# Adjusting biaxial strain in the plane normal to [001] to reach a target pressure for CaS (rock salt)

Using PBEsol in the unnamed code, I search for the biaxial strain in the plane normal to [001] that gives CaS (rock salt) a pressure of 0.9 GPa, with a tolerance of 0.1 GPa. Calculations can be run at -2, -1.5, -1, -0.5, +0.5, +1, +1.5, +2, +2.5 and +3 %, but not at values in between or beyond these.

My first run is at +1.5 % and gives −1.4 GPa.

At this point the result was too low. It is known that stretching a crystal lowers the pressure in it, so the next run used −1 % and gave 1.1 GPa.

I choose +0.5 %, between −1 % and +1.5 %, because the target lies between their results. This gives −0.5 GPa.

Since the target falls between the values at −1 % and +0.5 %, I try −0.5 % next and get 0.5 GPa.

Between the neighbouring settings −1 % and −0.5 % the result passes 0.9 GPa, but it lands within the tolerance at neither. The nearest result is 1.1 GPa, at −1 %. A straight-line estimate places the target at about −0.83 %.